### Log: screening crystals with the zinc-blende structure by band gap

I want to find which of 9 crystals with the zinc-blende structure has a band gap of 2.0 eV, within 0.1 eV. I calculate the band gap for one candidate at a time with revTPSS in VASP. For each candidate I already have the mean atomic mass:

| candidate | mean atomic mass (u) |
|---|---|
| BeTe | 68.31 |
| TiC | 29.94 |
| ZrTe | 109.41 |
| AlN | 20.49 |
| InN | 64.41 |
| GaN | 41.87 |
| BAs | 42.87 |
| TiGe | 60.25 |
| BN | 12.41 |

I go by a trend among crystals with the zinc-blende structure: a higher mean atomic mass usually comes with a smaller band gap.

For ZrTe, the first candidate, the result is 0.0 eV.

That is too low, so next is a crystal with a lower mean atomic mass: BeTe, at 68.31 u. It gives 2.0 eV.

That matches 2.0 eV within tolerance, so I have my crystal.